**Selecting from crystals that contain nitrogen by band gap**

The goal is a band gap of 4.598 eV, within 0.200 eV. We test 13 crystals that contain nitrogen one by one, using PBE0 in VASP. We used structures relaxed with PBEsol.

The table lists the mean atomic mass of each candidate, which is already known.

| candidate | mean atomic mass (u) |
|---|---|
| MnSiN2 (Pna2_1) | 27.8 |
| YSc2AlN4 (P1) | 32.7 |
| GaIn5As2N4 (P31m) | 70.8 |
| ScInN2 (R-3m) | 46.9 |
| YSc5N6 (P4/mmm) | 33.1 |
| La3Ti2N3O4 (I-4m2) | 51.5 |
| Si2GeN4 (Imma) | 26.4 |
| Ge3Sn3N8 (R3) | 49.0 |
| InAlN2 (P-4m2) | 42.5 |
| Mg2SiGeN4 (Pc) | 25.7 |
| Cs8BrN2Cl (F-43m) | 100.6 |
| Ge2N2O (Cmc2_1) | 37.9 |
| ScAlIn2N4 (Cmmm) | 44.7 |

This trend holds for crystals that contain nitrogen in earlier results: a higher mean atomic mass mostly means a smaller band gap. It guides the next choice. For GaIn5As2N4, the first candidate, the band gap is 0.569 eV. Since this is too low, a crystal with a lower mean atomic mass is taken next: Mg2SiGeN4, with a mean atomic mass of 25.7 u, which gives 5.600 eV. The last two results suggest, by a linear estimate, a mean atomic mass of about 34.7 u. YSc5N6 is closest among those left, at 33.1 u. It yields 1.534 eV. By a straight line through the last two points, the target lies near a mean atomic mass of 27.5 u. We take MnSiN2, with 27.8 u, and obtain 4.813 eV. Since the value is too high, we try YSc2AlN4. Its mean atomic mass of 32.7 u is higher. The result is 2.257 eV. We report a negative result. Based on the data and the selection rule, the sought crystal should have a mean atomic mass from 27.8 u to 32.7 u. The remaining candidates all lie outside this interval. MnSiN2 came closest, with 4.813 eV.